Search for a target maximum atomic spin moment among crystals of space group I-4m2 that contain antimony

This section identifies which of 8 crystals of space group I-4m2 that contain antimony has a maximum atomic spin moment of 4.05 μB, within 0.04 μB. The maximum atomic spin moment is calculated for one candidate at a time with PBEsol in VASP.

The table below lists the mean nearest-neighbour distance of each candidate, taken from earlier calculations.

```json
[
  {"candidate": "CaCoNiSb2", "mean nearest-neighbour distance (Å)": 2.644},
  {"candidate": "MnAuSb", "mean nearest-neighbour distance (Å)": 2.741},
  {"candidate": "MnCoSb", "mean nearest-neighbour distance (Å)": 2.494},
  {"candidate": "MnNiSb", "mean nearest-neighbour distance (Å)": 2.525},
  {"candidate": "FeSbO4", "mean nearest-neighbour distance (Å)": 1.985},
  {"candidate": "ErSbO4", "mean nearest-neighbour distance (Å)": 2.019},
  {"candidate": "MnPdSb", "mean nearest-neighbour distance (Å)": 2.658},
  {"candidate": "MnCuSb", "mean nearest-neighbour distance (Å)": 2.589}
]
```

Earlier results for crystals of space group I-4m2 that contain antimony show that those with a larger mean nearest-neighbour distance mostly have a larger maximum atomic spin moment. This trend guides the choice of candidates.

For the first candidate, ErSbO4, the calculation gives 2.87 μB. The value lies below the target. The search therefore moves to MnCoSb, with a larger mean nearest-neighbour distance of 2.494 Å, and obtains 3.28 μB. Since the result is too low, CaCoNiSb2 is chosen next for its larger mean nearest-neighbour distance (2.644 Å). Its calculation yields 0.53 μB. Contrary to the guide, the result for CaCoNiSb2 lies further from the target. The mean nearest-neighbour distance alone does not decide the outcome, so the search proceeds. As the result falls short of the target, the next candidate has a larger mean nearest-neighbour distance. This is MnAuSb, at 2.741 Å, which gives 4.05 μB. This crystal thus meets the target of 4.05 μB within the tolerance and ends the search after four runs.